Runs with SevenNet-l3i5 in SevenNet are used to find the biaxial strain in the (001) plane that brings the density of TiNb2N3 (C2/m) to 7.13 g/cm³, within 0.01 g/cm³. The choice is limited to 0, +0.5, +1 and +1.5 %, since runs are possible only there.

A first run at 0 % yields 7.23 g/cm³. +0.5 % comes next and gives 7.20 g/cm³. It was chosen because the value so far is too high and stretching a crystal usually lowers its density.

The last two runs, joined by a straight line, point to about +1.67 %. At +1.5 %, the nearest available setting, the value is 7.13 g/cm³. This meets the target of 7.13 g/cm³ within the tolerance after three runs.